Which share of Sn replaced by Ge gives SnO (P4/nmm) a lattice parameter a of 3.65 Å, within 0.01 Å? We find out by calculation with rVV10 in the unnamed code. Runs are available only at 0, 25, 50, 75 and 100 %.

The first run, at 25 %, gives 3.83 Å. Too high so far. We cannot yet tell which way to move. The second run, at 75 %, yields 3.71 Å.

Fitting a straight line to the last two runs gives about 100 %. So the next run is at 100 %. It gives 3.65 Å. This falls within the tolerance. No further runs are needed.

The table lists every run described above, in the order in which it was made.

```json
[
  {"share replaced (%)": 25, "a (Å)": 3.83},
  {"share replaced (%)": 75, "a (Å)": 3.71},
  {"share replaced (%)": 100, "a (Å)": 3.65}
]
```